This page records a search for the biaxial strain in the (0001) plane at which the minimum direct gap of BaTiO3 (R3m) comes to 3.19 eV, with a tolerance of 0.02 eV. All runs use PBEsol in FLEUR. Structures were not relaxed in these runs but taken from a prior relaxation with PBE. We can run calculations at -2, -1, 0, +1 and +2 % and at no other settings.

The search begins with a run at 0 %, giving 3.02 eV. The value is too low, but one run alone does not tell us which way to move. A second run at -2 % gives 2.78 eV. Drawing a straight line through the last two results puts the target at roughly +1.4 %. We therefore run at +1 %, the closest setting available, and get 3.11 eV. On a straight line through the two most recent points, the target would be met at about +1.7 %. The closest available setting, +2 %, gives 3.18 eV. That is close enough to the target of 3.19 eV, and the search stops after four runs.

Summary of runs, earliest first:

| strain (%) | minimum direct gap (eV) |
|---|---|
| 0 | 3.02 |
| -2 | 2.78 |
| 1 | 3.11 |
| 2 | 3.18 |